### Search for a specified effective electron mass among crystals that contain barium

Among 8 crystals that contain barium, a crystal with an effective electron mass of 0.48 mₑ within 0.01 mₑ is sought. The effective electron mass is obtained for one candidate after another from PBEsol calculations in VASP 6.6.1. Earlier calculations provide the minimum direct gap for each candidate. These values are given in the following table.

```
candidate  structure  minimum direct gap (eV)
BaHfP2O8       P-3m1                      4.6
BaCaZr2O6      Fm-3m                      3.2
Ba2HfGeO6     P4/mmm                      2.0
BaSrZr2O6      Fm-3m                      3.2
Ba3ZnP2O      P4/mmm                      0.4
Ba4NaBi3O     I4/mcm                      0.7
BaCdCl2F2       R-3m                      3.2
Ba3GeTe4       Pm-3m                      1.0
```

Among crystals that contain barium, a larger minimum direct gap has in earlier results mostly gone with a larger effective electron mass. The choice of candidates is guided accordingly.

1. The first candidate is Ba4NaBi3O, whose effective electron mass comes out as 0.43 mₑ.
2. The result lies below the target, so Ba3GeTe4 is taken next because of its larger minimum direct gap of 1.0 eV. It gives 0.15 mₑ.
3. The calculation for Ba3GeTe4 runs against the rule of thumb, moving the result away from the target. Other influences besides the minimum direct gap must be present. The search continues. To raise the result, the next crystal has a larger minimum direct gap: BaHfP2O8, at 4.6 eV. Its calculation gives 0.68 mₑ.
4. The result lies above the target, so BaSrZr2O6 is taken next because of its smaller minimum direct gap of 3.2 eV. It gives 0.48 mₑ.

This is the crystal in question, and no further candidates are examined.